Screening crystals that contain silicon for a target effective electron mass

The aim is to identify, among 10 crystals that contain silicon, a crystal whose effective electron mass is 0.11 mₑ within 0.01 mₑ. Candidates are calculated sequentially with HSE06, using VASP. The band gap of each candidate is known from earlier calculations and is listed below.

| candidate | structure | band gap (eV) |
|---|---|---|
| Li2HgSiSe4 | I-42m | 2.2 |
| HfSiS4 | I4_1/amd | 2.7 |
| SiSn5N8 | Pm | 1.9 |
| Ag2HgSiTe3S | Cm | 1.1 |
| Ag2HgSiTe3O | Cm | 1.1 |
| Ag2HgSiTe3Se | Cm | 0.9 |
| Hf2SiGeO8 | P2/c | 6.9 |
| SrGaSiH | P3m1 | 0.9 |
| Ag2SiTe3 | Cmc2_1 | 1.3 |
| Si3Sn3N8 | Pm | 3.0 |

Among crystals that contain silicon, a larger band gap has in earlier results mostly gone with a larger effective electron mass, and the choice is made accordingly. The first candidate is Si3Sn3N8, with a calculated effective electron mass of 0.32 mₑ. With the value too high, the next choice is Ag2HgSiTe3Se, whose band gap of 0.9 eV is smaller. The calculation gives 0.11 mₑ. The result agrees with the target of 0.11 mₑ within the tolerance, and this crystal is therefore the one that was sought.